Using PBEsol in SIESTA 5.4.2, the band gap is calculated for one candidate after another, in order to find which of 13 crystals that contain hafnium reaches 2.40 eV within 0.10 eV. Before these calculations, the structures were relaxed with r2SCAN. The table below lists the mean atomic mass of each candidate, which is already known.

| candidate | structure | mean atomic mass (u) |
|---|---|---|
| ZrHf3Si4 | Cmc2_1 | 92.4 |
| ZrHf2GeO8 | P2/m | 54.1 |
| MgHf4ZnO10 | Amm2 | 60.2 |
| BaHf2PbO6 | P4/mmm | 79.8 |
| ZrHfSe4 | P2_1/m | 97.6 |
| ZrHf2MoN4 | P4mm | 75.0 |
| ZrHfSn2S8 | C2/m | 63.6 |
| HfWMo2N4 | P3m1 | 76.3 |
| HfTaNbN3 | I4mm | 82.4 |
| Hf2TiO6 | P-3m1 | 55.6 |
| ZrHf2SiO8 | Pm | 50.4 |
| Hf2WMoO10 | Pm | 56.9 |
| ZrHf2CN2 | Imm2 | 81.4 |

Among crystals that contain hafnium, the band gap has in earlier results mostly fallen as the mean atomic mass rises, and the search is guided accordingly.

1. The first crystal calculated is HfWMo2N4, with a result of 0.00 eV.
2. The result lies below the target. The next choice is therefore ZrHf2SiO8, whose mean atomic mass of 50.4 u is lower. Its result is 2.51 eV.
3. The last two results, joined by a straight line, point to a mean atomic mass of about 51.5 u. The nearest candidate left is ZrHf2GeO8 (54.1 u), which gives 2.45 eV.

As this agrees with the target value of 2.40 eV within the tolerance, this crystal is the one sought.